At which strain along [001] under uniaxial stress does the minimum optical phonon frequency of TiSi (Cmmm) come to 153 cm⁻¹, within 1 cm⁻¹? This was determined from PBEsol calculations in VASP. Within this study, runs can be made at -3.6, -2.4, -1.2 and 0 % and at no other setting.

At 0 %, the initial calculation yields 143 cm⁻¹.

-2.4 % was tried next, because the first run, made at the end of the range of settings, gave a value that was too low and left candidates on one side only. It gave 150 cm⁻¹.

From a straight line through the two most recent points, the target lies at roughly -3.4 %. At -3.6 %, the closest setting available, we obtain 153 cm⁻¹.

The result agrees with the target of 153 cm⁻¹ within the tolerance, so the search stopped here.